The question in this part is which of 9 crystals of space group Amm2 that contain arsenic has an effective hole mass of 0.42 mₑ, within 0.01 mₑ, where the effective hole mass is calculated for one candidate at a time with PBE in GPAW.

The table below gives the band gap for each candidate, taken from earlier calculations.

```
candidate	band gap (eV)
Al4SbAs2P	0.7
Al4SbAs3	0.7
Al4AsP3	1.4
K4Ag2SbAs	0.9
Ga2In2AsP3	0.4
Al12SbAsP10	0.9
Ga3AlAs4	0.4
Na4Ag2SbAs	0.6
Al4As3P	1.3
```

Since earlier results for crystals of space group Amm2 that contain arsenic show that a larger band gap generally comes with a larger effective hole mass, this was used as a guide in the search.

The search begins with Ga3AlAs4, for which the calculation gives 0.08 mₑ. As this is too low, a crystal with a larger band gap was needed, so K4Ag2SbAs (band gap of 0.9 eV) came next and gave 0.73 mₑ. The result is too high, which points to a smaller band gap. The next candidate is therefore Na4Ag2SbAs, with a band gap of 0.6 eV, and it gives 0.41 mₑ. As this falls within the allowed deviation from 0.42 mₑ, this crystal is the one that was sought, and the search stopped here.